**Target maximum zone-centre phonon frequency without LO shift among crystals of space group P6_3mc**

Which of 14 crystals of space group P6_3mc has a maximum zone-centre phonon frequency without LO shift of 987.70 cm⁻¹, within 30.00 cm⁻¹? Candidates are calculated one at a time with MACE-MPA-0 in MACE 0.3.16.

The mean nearest-neighbour distance of each candidate is known from earlier calculations. The values are listed below.

| candidate | mean nearest-neighbour distance (Å) |
|---|---|
| MgZn4O5 | 1.9989 |
| GeC | 2.0023 |
| ZrC | 2.1739 |
| AlIn2N3 | 2.0350 |
| CuS | 2.2683 |
| HfGeO4 | 1.7783 |
| SiC | 1.8996 |
| MgCu6O4 | 2.0002 |
| SnC | 2.1873 |
| VGaC2 | 1.9194 |
| MgIn2SbP | 2.7740 |
| La7Co3 | 2.8187 |
| ZrSiO4 | 1.6928 |
| TiSiO4 | 1.6577 |

Earlier results for crystals of space group P6_3mc show that those with a larger mean nearest-neighbour distance mostly have a lower maximum zone-centre phonon frequency without LO shift. This guides the choice among the candidates. Starting with ZrC, the result is 500.47 cm⁻¹. The result is below the target. A smaller mean nearest-neighbour distance is chosen next: TiSiO4, with 1.6577 Å, which gives 1063.43 cm⁻¹. From a straight line through the last two results, the target lies at a mean nearest-neighbour distance of about 1.7271 Å. The next candidate is ZrSiO4, with 1.6928 Å. Its result is 979.95 cm⁻¹. This value is within the tolerance. The search ends with this crystal, after three runs.